This search asks which of 13 films with (010) faces that contain nitrogen has a band gap of 0.40 eV to within 0.10 eV. Candidates are calculated one by one with PBE, using VASP.

For each candidate the mean nearest-neighbour distance is already known from earlier calculations:

```
candidate,crystal structure,film,mean nearest-neighbour distance (Å)
Hf3CN2(010),Immm,4.6 Å,2.203
Ti2NbN3(010),Immm,8.6 Å,2.088
Ga2InN3(010),Cm,5.0 Å,1.937
Ti2N2O(010),Cmc2_1,6.1 Å,1.809
ZrHfNbN3(010),Imm2,6.7 Å,2.178
ZrHfN(010),Cmmm,11.5 Å,2.227
ZnSiN2(010),Pna2_1,9.5 Å,1.788
AlAuC2N4(010),C2/m,6.3 Å,1.410
ZrSiN2O(010),Cc,8.6 Å,1.723
La2YSc2InN6(010),–,"7 Å, La at the surface",2.306
AlBN2(010),Cm,6.7 Å,1.553
Sc3InN4(010),P2_1/m,4.9 Å,2.104
Ge2SiN4(010),P2_1/m,6.1 Å,1.735
```

For films with (010) faces that contain nitrogen, earlier results suggest that as the mean nearest-neighbour distance rises, the band gap tends to fall. That helps in choosing which candidate to try.

For AlAuC2N4(010), the first candidate, the band gap is 3.43 eV. Too high, so we pick a larger mean nearest-neighbour distance. For Sc3InN4(010), with 2.104 Å, we get 0.46 eV. This is the crystal we were after, which ends the search after two runs.